### Screening of films with (0001) faces by surface energy

This entry records a search among 14 films with (0001) faces for one with a surface energy of 2.22 J/m², to within 0.08 J/m². Candidates are calculated one after another using PBE in VASP. Earlier calculations provide the mean nearest-neighbour distance for every candidate, as given in the following table.

```
candidate	crystal structure	film	mean nearest-neighbour distance (Å)
Hf3Sb(0001)	P6_3/mmc	10.3 Å	3.02
In(0001)	R-3m	5.7 Å	3.35
La2O3(0001)	P-3m1	12.4 Å	2.44
Al3Ni2(0001)	P-3m1	9.8 Å	2.43
Na3P(0001)	P6_3/mmc	4.4 Å	2.89
SiO2(0001)	P3_221	5.5 Å	1.58
NbSi2(0001)	P6_222	8.8 Å	2.58
Sm(0001)	hcp	6.1 Å	3.68
MgAl2(0001)	CdI2 type	14.3 Å	2.94
Al3Pd2(0001)	P-3m1	5.2 Å	2.57
Pb(0001)	hcp	11.9 Å	3.45
In2Se3(0001)	R-3c	9.4 Å	2.75
HfC(0001)	P6_3/mmc	7.0 Å	2.22
LiMg2(0001)	P6_3/mmc	15.1 Å	3.09
```

The choice is guided by a trend seen in earlier results for films with (0001) faces: where the mean nearest-neighbour distance is larger, the surface energy is mostly lower. The first calculation, for LiMg2(0001), yielded 0.69 J/m². The value lies below the target. The next calculation was for HfC(0001), which has a smaller mean nearest-neighbour distance (2.22 Å), and the result was 1.63 J/m². A linear estimate from the last two results placed the target at a mean nearest-neighbour distance of about 1.67 Å. The nearest candidate left was SiO2(0001) (1.58 Å), which gave 2.21 J/m². The result matches the target of 2.22 J/m², so this is the crystal that was looked for. The search took three runs.